Using UPET at the PET-OMat-S level, I search for the share of In replaced by Al that brings the lattice parameter b of GaIn3As3P (Pm) to 4.02 Å, with a tolerance of 0.01 Å. The settings available to me were 0, 33.3, 50, 83.3 and 100 %, and I have no results in between.

At 0 %, the first calculation yields 4.26 Å.

I began at an extreme of the setting range and obtained a value above the target. That left settings on one side only, and I continued with 33.3 %, which yielded 4.18 Å.

Drawing a straight line through the two most recent results, I place the target at about 100 %. The calculation at 100 %, the closest setting available, yields 4.02 Å.

This matches the target of 4.02 Å within the tolerance, so I stopped the search after three runs.